# Finding a target minimum direct gap among crystals of space group Pna2_1

Finding which of the 11 crystals of space group Pna2_1 has a minimum direct gap of 0.80 eV, within 0.20 eV, meant calculating the candidates one after the other, which I did with GLLB-SC in GPAW. I should add that the structures used here had already been relaxed with PBE.

The table below lists the mean atomic mass of each candidate, which was already known.

| candidate | mean atomic mass (u) |
|---|---|
| ScInN2 | 46.95 |
| MgSiN2 | 20.10 |
| SiO2 | 20.03 |
| MgSiAs2 | 50.56 |
| ScBN2 | 20.95 |
| ZnSnN2 | 53.03 |
| ZnSiN2 | 30.37 |
| ScGaN2 | 35.67 |
| MgSiSb2 | 73.98 |
| MgSiP2 | 28.58 |
| MgGeN2 | 31.24 |

Since earlier results for crystals of space group Pna2_1 show that a higher mean atomic mass mostly comes with a smaller minimum direct gap, I let this guide the choice.

To begin with I took ZnSiN2, which gave 5.19 eV. This was too high, which called for a higher mean atomic mass. I chose ZnSnN2 at 53.03 u, and the result was 0.73 eV. That matches 0.80 eV, so this crystal is the one the search was after.